This study seeks the biaxial strain in the (110) plane that brings the density of AlCu3 (Fm-3m) to 7.670 g/cm³, within 0.020 g/cm³, by means of PBEsol calculations with VASP. The set of settings at which runs were possible comprises -1.5, -0.75, 0, +0.75 and +1.5 % and no others.

An initial calculation at 0 % yields 7.511 g/cm³.

The current value is too low. As stretching a crystal usually lowers its density, the appropriate next setting is -0.75 %, for which the calculation returned 7.589 g/cm³.

The straight line through the preceding two runs meets the target at roughly -1.53 %. At the nearest available setting, -1.5 %, the result is 7.667 g/cm³.

The result agrees with the target of 7.670 g/cm³ within the tolerance, which concludes the search.

All runs described above are collected in the table below, in chronological order.

| strain (%) | density (g/cm³) |
|---|---|
| 0 | 7.511 |
| -0.75 | 7.589 |
| -1.5 | 7.667 |